For 14 crystals of space group C2/m, the formation energy is calculated successively with PBE in VASP until one is found with a value of -0.61 eV/atom, within 0.10 eV/atom. The table below gives the mean atomic mass, known in advance, for every candidate.

```
candidate     mean atomic mass (u)
AgAu5                          182
Li2GePbS4                       53
Pt2RhTe6                       140
KZr2BiO6                        53
PrCr4Fe6Si2                     57
Na2NdCrSb2                      81
NaSn2BiO6                       57
Hf2In2O7                        64
Sr2RuPbO6                       58
Y3FePd4Sn5                     103
Zr6CuAu2                       112
W2Mo                           155
Fe2Ni3                          58
Zn2Al2GaInO8                    36
```

The choice of candidates rests on earlier findings for crystals of space group C2/m, according to which their mean atomic masses and formation energies mostly increase together.

Starting with Pt2RhTe6, the calculated formation energy amounts to -0.41 eV/atom.

The value lies above the target. The next candidate is therefore Zr6CuAu2, with a lower mean atomic mass of 112 u, and its calculation yields -0.33 eV/atom.

The calculation for Zr6CuAu2 departs from the target rather than approaching it. This indicates that other factors besides the mean atomic mass play a part. The search goes on. Since the value exceeds the target, the search turns to a crystal with a lower mean atomic mass, namely Y3FePd4Sn5 (103 u). The result is -0.68 eV/atom.

This crystal is therefore the one sought, and the search concludes.